Biaxial strain in the (001) plane that gives BeIBr (Ima2) the wanted density

At which biaxial strain in the (001) plane does the density of BeIBr (Ima2) come to 4.019 g/cm³? The answer is found by calculations with r2SCAN+D3(BJ) in VASP. A deviation of up to 0.008 g/cm³ is accepted. Calculations are restricted to the settings -3.6, -2.4, -1.2 and 0 %.

At −2.4 %, the first run gives 3.959 g/cm³.

The value so far is too low. Since stretching a crystal usually lowers its density, the next setting is taken from the side this points to. That setting is −3.6 %. It gives 4.018 g/cm³. The result matches the target of 4.019 g/cm³ within the tolerance. No further runs are needed.